At which strain along [100] under uniaxial stress does the volume per atom of ZnIn2O4 (Pnma) reach 13.530 Å³, within 0.008 Å³? Calculations with MACE-MPA-0 in MACE 0.3.16 answer this. Only the settings -2.4, -1.2, 0, +1.2 and +2.4 % are available for runs.

The first run, at 0 %, gives 13.570 Å³. It is known that stretching a crystal usually gives it more volume. As the value so far is too high, −2.4 % is chosen next and yields 13.495 Å³. A straight line through the last two runs reaches the target at about −1.3 %. The nearest available setting, −1.2 %, gives 13.531 Å³. With this result inside the tolerance, the search for 13.530 Å³ is complete.